The question considered here is which of 11 crystals that contain arsenic reaches a minimum direct gap of 2.1 eV to within 0.1 eV. Calculations in PySCF 2.15.1 with PBEsol0 address it, candidate by candidate. The calculations were performed on crystal structures that had first been relaxed with PBE. Values of the mean atomic mass, available beforehand for every candidate, are collected in the table below.

```
candidate           mean atomic mass (u)
Al3InAs4 (Amm2)                     61.9
Al2AsP (P-4m2)                      40.0
Ga4As3P (Amm2)                      66.8
AlGaInAs3 (P3m1)                    72.7
Ga2AsP (P-4m2)                      61.3
AlAs (wurtzite)                     51.0
AlAs (zinc blende)                  51.0
Al3SbAsP (P3m1)                     51.4
GaAs (zinc blende)                  72.3
In2AsP (P-4m2)                      83.9
Al2GaAs3 (P3m1)                     58.1
```

For crystals that contain arsenic, previous results suggest that the mean atomic mass and the minimum direct gap tend to move in opposite directions: those with a higher mean atomic mass mostly have a smaller minimum direct gap. This serves as a guide in the present search.

1. Starting with Al2GaAs3, the calculated minimum direct gap is 2.3 eV.
2. This value is too high, so a crystal with a higher mean atomic mass is considered next: Ga2AsP, whose mean atomic mass is 61.3 u. It gives 2.1 eV.

The result matches the target of 2.1 eV within the tolerance, so this crystal is identified as the one sought.